The task was to set the strain along [0001] under uniaxial stress so that BaTiO3 (R3m) had a mean nearest-neighbour distance of 2.052 Å, within 0.001 Å. Calculations with PBEsol in VASP answered it. The answer had to come from runs at -3, -1.5, 0, +1.5 and +3 %. Those were the only settings allowed.

The first run was at 0 %. It gave 2.061 Å. That was too high. One run did not show which way to go, so we tried -3 %. It gave 2.068 Å. The linear estimate from the last two runs was about +3.9 %. The nearest setting we could use was +3 %. There the value was 2.052 Å. This was within the tolerance. The search stopped.

The table below lists all runs in the order they were made.

```json
[
  {"strain (%)": 0, "mean nearest-neighbour distance (Å)": 2.061},
  {"strain (%)": -3, "mean nearest-neighbour distance (Å)": 2.068},
  {"strain (%)": 3, "mean nearest-neighbour distance (Å)": 2.052}
]
```